The question here is at which share of Ti replaced by Ga the maximum gap near the Fermi level of TiO2 (Pbcn) reaches 2.508 eV, within 0.030 eV. I answered it with PBE calculations in VASP 6.6.1. The crystal structures were relaxed beforehand with a different method, r2SCAN. Only a fixed set of settings could be run, namely 0, 6.25, 12.5 and 25 %.

I began at 12.5 %, which gave 2.336 eV. The result lay below the target, and with only one run the direction was unclear. A run at 6.25 % gave 2.524 eV. With this value inside the tolerance, I ended the search, having made two runs.